**Minimum direct gap of Sc3In2N5 (R-3m) as a function of biaxial strain in the (0001) plane**

Calculations with PBEsol in CP2K were used to find the biaxial strain in the (0001) plane giving Sc3In2N5 (R-3m) a minimum direct gap of 1.850 eV, within 0.010 eV. Relaxation of the structures had been done with PBE, ahead of the calculations listed here. No runs were possible between or beyond the listed settings, which were -1.5, -0.75, 0, +0.75 and +1.5 %.

The run at +1.5 % came first and gave 1.907 eV.

With the first run already at the end of the available settings and its result too high, only one side was left to search. The run at +0.75 % followed and gave 1.851 eV.

With this the target was reached within the tolerance. The search took two runs in total.